# Finding the share of Cd replaced by Zn at which Cd3Se2S (R3) reaches a target lattice parameter c

Which share of Cd replaced by Zn gives Cd3Se2S (R3) a lattice parameter c of 20.4761 Å? We accept results within 0.0700 Å. The calculations use VASP 6.6.1 with PBEsol. The available settings are 0, 16.7, 66.7, 83.3 and 100 %. Runs at any other setting are not possible.

We begin with 0 % and obtain 20.7887 Å. The first run used the setting at one end of the range, and its result was too high. Only settings on one side remain. The next run uses 16.7 % and gives 20.4510 Å. It is within the tolerance. So two runs were enough to reach the target.